The minimum direct gap of crystals of three elements and the closest match to a target

Among 14 crystals of three elements, which one reaches a minimum direct gap of 0.9 eV within 0.2 eV? LAK calculations in VASP 6.6.1 test one candidate at a time. The crystal structures were relaxed with PBE beforehand.

The table lists the known mean atomic mass of every candidate.

| candidate | structure | mean atomic mass (u) |
|---|---|---|
| YIn3N4 | Pm-3m | 61.17 |
| HfSnO4 | P-4m2 | 60.20 |
| In3Sb2P | I-4m2 | 103.16 |
| YH3O3 | P6_3/m | 19.99 |
| KSbO2 | R-3m | 48.21 |
| GeSn5O6 | Cm | 63.51 |
| K3SbTe4 | R3c | 93.68 |
| GeSnO4 | Pmn2_1 | 42.56 |
| HfSiO4 | P-4m2 | 45.10 |
| LaScO3 | P3m1 | 46.37 |
| In3AsP2 | I-4m2 | 80.22 |
| TiSiO4 | C2 | 23.32 |
| KIO4 | F-43m | 38.33 |
| MgGeN2 | Pna2_1 | 31.24 |

Among crystals of three elements, a higher mean atomic mass has mostly gone with a smaller minimum direct gap in earlier results, and the search uses this as a guide.

The calculation for HfSnO4 comes first and yields 2.8 eV. The result is too high. A crystal with a higher mean atomic mass follows, K3SbTe4 at 93.68 u, and gives 0.8 eV. Its result meets the target of 0.9 eV within the tolerance, and the search among the crystals ends.